**Matching a wanted band gap across crystals of space group Cmcm**

Which of 10 crystals of space group Cmcm has a band gap of 6.556 eV, within 0.300 eV? We calculate the band gap for one candidate at a time, with r2SCAN+D4 in VASP 6.6.1. We take the structures as relaxed with r2SCAN.

The mean atomic mass needs no new calculation. The table shows it for each candidate.

<table>
<tr><th>candidate</th><th>mean atomic mass (u)</th></tr>
<tr><td>BaSi</td><td>83</td></tr>
<tr><td>SrBeO2</td><td>32</td></tr>
<tr><td>InI</td><td>121</td></tr>
<tr><td>CdSO4</td><td>35</td></tr>
<tr><td>LuSi</td><td>102</td></tr>
<tr><td>Ca2AuN</td><td>73</td></tr>
<tr><td>NaBF4</td><td>18</td></tr>
<tr><td>LaSi</td><td>83</td></tr>
<tr><td>YbSi</td><td>101</td></tr>
<tr><td>MgSO4</td><td>20</td></tr>
</table>

Among crystals of space group Cmcm, a higher mean atomic mass mostly goes with a smaller band gap, as earlier results show. This guides our next pick.

The search begins with LuSi, at a band gap of 0.000 eV. Too low. SrBeO2 has a lower mean atomic mass, 32 u. Its result is 4.145 eV. The value falls short. We choose NaBF4, whose mean atomic mass of 18 u is lower. The calculation yields 9.201 eV. We draw a straight line through the last two points. It predicts the target near a mean atomic mass of 25 u. The closest remaining candidate is MgSO4 (20 u). Its result is 6.601 eV. Target met: MgSO4 yields 6.601 eV. This takes four runs.